Calculations with PBEsol in FLEUR were made for one candidate after another, to find among 12 crystals of four elements one with an effective electron mass of 0.203 mₑ within 0.040 mₑ. Before these calculations, all structures had been relaxed using PBE. Values of the band gap, taken from earlier calculations, were available for all candidates and are listed below.

\begin{tabular}{lr}
\hline
candidate & band gap (eV) \\
\hline
KLaTi2O6 (Fm-3m) & 1.706 \\
LaY2ScO6 (R3) & 4.212 \\
SnPbTeS (Pm) & 0.411 \\
KLi2AuO2 (I4mm) & 2.630 \\
SrMgZnN2 (P2/c) & 1.003 \\
Cs2RbYCl6 (Fm-3m) & 4.831 \\
AlGaInP3 (Imm2) & 1.274 \\
Al3InSb2As2 (Cmm2) & 0.379 \\
Cs2Li2Br3Cl (P4mm) & 3.959 \\
Cs2LiYCl6 (Fm-3m) & 4.847 \\
RbLi6BiO6 (R-3m) & 1.452 \\
MgZnIn4O8 (F-43m) & 1.387 \\
\hline
\end{tabular}

Among crystals of four elements, a larger band gap had mostly gone with a larger effective electron mass in earlier results, and the candidates were chosen accordingly.

First, Al3InSb2As2 was calculated, giving 0.058 mₑ.

The value lay below the target. SrMgZnN2, with a larger band gap of 1.003 eV, was calculated next and gave 0.142 mₑ.

A linear estimate from the last two results placed the target near a band gap of 1.456 eV. The closest remaining candidate was RbLi6BiO6, at 1.452 eV, which gave 0.463 mₑ.

The linear estimate from the last two results pointed to a band gap of about 1.088 eV, and AlGaInP3, whose band gap was 1.274 eV, came closest of the remaining crystals. It gave 0.123 mₑ.

A result that low called for a larger band gap. The next candidate, MgZnIn4O8, with a band gap of 1.387 eV, gave 0.194 mₑ.

This was the crystal that had been looked for, and the search ended.